# Determination of the pressure yielding a specified volume per atom for MgCu2SiO4 (P-3m1)

A volume per atom of 11.01 Å³, within 0.04 Å³, was sought for MgCu2SiO4 (P-3m1) by varying the pressure. All runs were performed with PBE in CP2K. Results can be obtained at 0, 3, 6 and 9 GPa, and at no other settings.

At 0 GPa, the first calculation yielded 11.28 Å³. The result up to this point was too high. This, together with the fact that pressure lowers the volume per atom, led to 3 GPa being calculated next, and 11.00 Å³ was obtained. The value agrees with the target of 11.01 Å³ within the tolerance, and the search was therefore stopped after two runs. Interpolation between the runs places exactly 11.01 Å³ at about 2.89 GPa.